This part asks at which biaxial strain in the (001) plane the mean nearest-neighbour distance of BaZr2PbO6 (Pmm2) comes to 2.161 Å, with a tolerance of 0.002 Å. To answer this, calculations were run with PBEsol in GPAW 26.7.0. It should be kept in mind that runs are possible only at -3, -2, -1 and 0 %.

Starting at 0 %, the calculated value is 2.175 Å. The current result is too high. From physics it is known that stretching a crystal usually moves its atoms apart. Following this, the next run used -2 % and gave 2.148 Å. A linear estimate from the last two runs gives about -1.0 %. The next run is therefore made at -1 %, the nearest available setting, and gives 2.162 Å. Since this lies within the tolerance, no further runs are needed.